Share of Cl replaced by F required for a given mean nearest-neighbour distance of ZrCl2 (single layer)

At which share of Cl replaced by F does ZrCl2 (single layer) attain a mean nearest-neighbour distance of 2.240 Å, within 0.010 Å? The question was addressed by a series of PBEsol calculations in VASP. Only the settings 0, 33.3, 66.7, 83.3 and 100 % can be used for the runs.

At 83.3 %, the first calculation yielded 2.272 Å. Being above the target, this value calls for a second run to show which way to go. At 33.3 %, 2.392 Å was obtained. From a straight line through the last two points, the target is expected at approximately 97 %, so the nearest available setting, 100 %, was used next, giving 2.239 Å. The required value of 2.240 Å is reproduced within the tolerance. No further settings were tried.